For TiSi2 (Fddd), the pressure required for a lattice parameter a of 4.690 Å within 0.008 Å is located by successive PBE runs in SIESTA. Calculations are available only at the following settings: 0, 4, 8, 12 and 16 GPa.

Starting at 0 GPa, the calculation returns 4.814 Å. The result so far is too high. Given that pressure usually shortens the lattice parameters, 4 GPa is chosen next and yields 4.767 Å. A linear fit to the two most recent results places the target near 10.6 GPa. At 12 GPa, the nearest setting available, the result is 4.693 Å. This lies within the tolerance, and the search ends.